Which of 9 crystals of space group Pm has a maximum atomic spin moment of 0.709 μB, within 0.090 μB? We calculate the maximum atomic spin moment with r2SCAN in VASP, one candidate at a time. All calculations start from crystal structures relaxed with PBEsol. Earlier calculations give us a starting point: the density of states near the Fermi level of each candidate, shown in the table below.

```
candidate,DOS within 0.2 eV of the Fermi level (states/eV per atom)
Mn3CoB4,0.32
CrMoBiSb3,0.34
Fe3Co4Pd,0.70
CoRu3Si3Ge,0.51
MnCo2NiB4,0.30
MnCrB7C,0.26
MnAl5Co2NiPt,0.42
Co3IrSi4,0.28
Mg2CdCuO4,0.25
```

Among crystals of space group Pm, a higher density of states near the Fermi level usually goes with a larger maximum atomic spin moment, according to earlier results. This helps us decide which candidate to try next. We begin with MnCo2NiB4, which gives 1.688 μB. That is too high, so next we take a crystal with a lower density of states near the Fermi level: Mg2CdCuO4, whose density of states near the Fermi level is 0.25 states/eV per atom. It gives 0.646 μB. This crystal matches the target of 0.709 μB, so the search ends after two runs.